Using CHGNet 0.3.0+D3(BJ) in the chgnet package, I searched for the pressure at which Sr2TiSnO6 (P4/mmm) has a lattice parameter a of 5.52 Å, within 0.01 Å. Only the settings 0, 4, 8 and 16 GPa are open to calculation here.

At 16 GPa, the first run gives 5.49 Å. So far the value is too low. Since pressure usually shortens the lattice parameters, I moved to 8 GPa, which gives 5.56 Å. The target of 5.52 Å lies between the results for 8 GPa and 16 GPa, two neighbouring settings, but neither result is within the tolerance. The closer of the two is 16 GPa, with 5.49 Å. A straight line between the two results reaches 5.52 Å at about 12.6 GPa.